Screening crystals of space group C2/m for a target formation energy

This search looks among 9 crystals of space group C2/m for one with a formation energy of -0.8347 eV/atom, within 0.1000 eV/atom. Candidates are calculated one by one with r2SCAN in the unnamed code.

The table below shows the volume per atom for each candidate. The values come from earlier calculations.

```
candidate   volume per atom (Å³)
TaNb4Ru5                  15.761
TaW7                      16.108
Al2Ga2SnO8                11.136
Si4Sn                     22.697
TaGaO4                    12.426
Y2Sc3GaN6                 12.206
AlBP2                     15.717
HfNb2N3                   11.070
TiO2                      11.892
```

Among crystals of space group C2/m, a larger volume per atom mostly goes with a higher formation energy. This follows from earlier results and guides the search.

First, TaGaO4 is calculated. The result is -2.6754 eV/atom. Since the value is too low, we move to a larger volume per atom. The candidate is Si4Sn (22.697 Å³), which gives 0.0897 eV/atom. The result is above the target. The next choice is TaW7, with a smaller volume per atom of 16.108 Å³. It gives -0.0567 eV/atom. Since the value is too high, we move to a smaller volume per atom. The candidate is AlBP2 (15.717 Å³), which gives -0.2740 eV/atom. The search is complete, and it found nothing. Following the search rule, the wanted crystal should have a volume per atom from 12.426 Å³ to 15.717 Å³. Not one of the untried candidates lies in this span. Over four runs, the closest value was -0.2740 eV/atom, for AlBP2.